Calculations with SevenNet at the SevenNet-0 level are applied to 12 crystals that contain germanium, one at a time, to find a crystal whose elastic constant C11 is 73.6 GPa within 10.0 GPa. As a starting point, the formation energy of every candidate is available from earlier calculations, and these values are given in the following table.

```
candidate,structure,formation energy (eV/atom)
Ge11C,P3m1,0.22
PdRuGe,P4/nmm,-0.32
Ga2GeS,I-42d,-0.31
HfGe,rock salt,-0.59
ZrSi4Ge5,I-4m2,0.09
Ge3Te2Se,I4/mmm,-0.13
ThGeTe,I4/mmm,-1.03
Mg2SiGeO6,R3,-2.44
Mg4SiGeO8,I-4,-2.57
GePbB2O6,R-3,-2.00
CsLaGe2O6,P4/mmm,-1.96
Hf2SiGeO8,I-4m2,-2.92
```

Since earlier results for crystals that contain germanium show that those with a higher formation energy mostly have a lower elastic constant C11, the formation energy of each candidate offered a guide to where its elastic constant C11 would lie.

The first calculation, for Hf2SiGeO8, returns 365.7 GPa. As the result exceeds the target, the search turns to a crystal with a higher formation energy, namely Ge11C (0.22 eV/atom), and obtains 71.0 GPa. As this result meets the target within the tolerance, this crystal is the one being looked for, and the search was complete after two runs.